**Target band gap among crystals of three elements**

Goal: a band gap of 5.408 eV, within 0.090 eV, among 10 crystals of three elements. One candidate per run, calculated with PBE+D3(BJ) in GPAW. All calculations use structures relaxed earlier with PBE.

Each candidate is listed with its known mean atomic mass:

| candidate | mean atomic mass (u) |
|---|---|
| MgZn5O6 (R3) | 37.3 |
| CuAg2Sn (Pmm2) | 99.5 |
| Cd3Se2S (Imm2) | 87.9 |
| Al3SbAs2 (Imm2) | 58.8 |
| LiZnSb (P6_3mc) | 64.7 |
| Li4CdP2 (R-3m) | 28.9 |
| Li6Br3N (I4/m) | 29.5 |
| InCuSe2 (I-42d) | 84.1 |
| Li2AgSb (Cmcm) | 60.9 |
| MgSO4 (Cmcm) | 20.1 |

Earlier results for crystals of three elements indicate that those with a higher mean atomic mass mostly have a smaller band gap, and the search uses this. The search starts with MgZn5O6, whose band gap comes out as 1.130 eV. This is too low, so the next candidate has a lower mean atomic mass: MgSO4, with 20.1 u. It gives 5.417 eV. This is the crystal being looked for. The search ends after two runs.